## The lattice parameter a of TiCoSb (half-Heusler) as a function of the pressure

We determine, through calculations with MACE-MPA-0 in MACE 0.3.16, the pressure at which the lattice parameter a of TiCoSb (half-Heusler) equals 5.8845 Å within 0.0030 Å. Because the runs could be performed only at 0, 2, 4 and 6 GPa, the search for the wanted value is restricted to these settings.

At 6 GPa, the initial run gives 5.8186 Å. The value so far was too low. Because pressure usually shortens the lattice parameters, the next run used 2 GPa, which gave 5.8611 Å. From the last two runs, a linear estimate puts the target at roughly -0.2 GPa. At 0 GPa, the closest setting available, the result is 5.8847 Å. The result falls within the tolerance, which ends the search after three runs.